At what strain along [1-100] under uniaxial stress does the density of Mg3Zn3Cd2O8 (P3m1) come to 4.805 g/cm³, within 0.005 g/cm³? Calculations with MACE-MPA-0 in MACE answer this. The available settings are limited to -3, -1.5, 0, +1.5 and +3 %.

We start at 0 % and get 4.832 g/cm³.

Our current value is too high, and stretching a crystal usually lowers its density. The search therefore moves to +1.5 %, which gives 4.808 g/cm³. That is within the tolerance, so the search ends here.